We look for the thickness of a hydrogen-capped film with (10-10) faces at which SiGe (wurtzite) has an ionisation energy of 4.91 eV. A result within 0.01 eV of this counts as a match. All runs use HSE06@PBE in GPAW 26.7.0. Before these calculations, the crystal structures had been relaxed with PBEsol. Before we look for an answer, keep in mind that calculations can only be run at a fixed set of settings, namely 6.8, 10.1, 13.5 and 16.9 Å.

The search starts at 10.1 Å, where the result is 4.75 eV.

We are too low so far. A single run does not show which way to go, so a second run at 16.9 Å is needed. It gives 4.62 eV.

That step moved us away from the target. So we turn around and try 6.8 Å, on the other side, which gives 4.91 eV.

That result lies within the tolerance, and we can stop here. The search took three runs.